We look for a Young's modulus of 217.55 GPa, within 8.00 GPa, among 14 crystals of space group Imma. Each candidate is calculated separately. The method is PBE, the unnamed program.

The table shows the formation energy for each candidate. These values come from earlier calculations.

| candidate | formation energy (eV/atom) |
|---|---|
| MgZnSnO4 | -1.81 |
| CrAlCdS4 | -0.85 |
| ZrPtS4 | -0.86 |
| ZnCdSiS4 | -0.50 |
| SnSeS | -0.35 |
| Cd2AgCCl | 0.27 |
| ScInN2 | -0.73 |
| GaInCdO4 | -1.51 |
| La2ZrHfO7 | -3.51 |
| In2SiGeO7 | -1.84 |
| MgAlInS4 | -0.99 |
| ScZnGaO4 | -2.30 |
| YAlO3 | -3.27 |
| ZrSnS4 | -0.90 |

The formation energy helps us here. In earlier results for crystals of space group Imma, crystals with a higher formation energy mostly had a lower Young's modulus.

The first candidate is ZrSnS4. Its Young's modulus comes out as 55.47 GPa. Too low. We need a lower formation energy, so we take La2ZrHfO7 (-3.51 eV/atom). It gives 216.88 GPa. This crystal meets the target of 217.55 GPa. The search ends after two runs.